The volume per atom of Si3C (R3m) should come to 11.9 Å³, give or take 0.1 Å³. We vary the pressure and compute the volume per atom with PBEsol in GPAW 26.7.0. The search is limited to 0, 5, 10, 15 and 20 GPa. Runs at other settings are not possible.

The first run, at 0 GPa, gives 14.2 Å³. The current value is too high, and pressure lowers the volume per atom. We therefore try 5 GPa and get 13.6 Å³. A linear estimate from the last two runs points to about 19.2 GPa. We run the nearest setting, 20 GPa, and get 11.9 Å³. That matches 11.9 Å³ within the tolerance, and the search is done.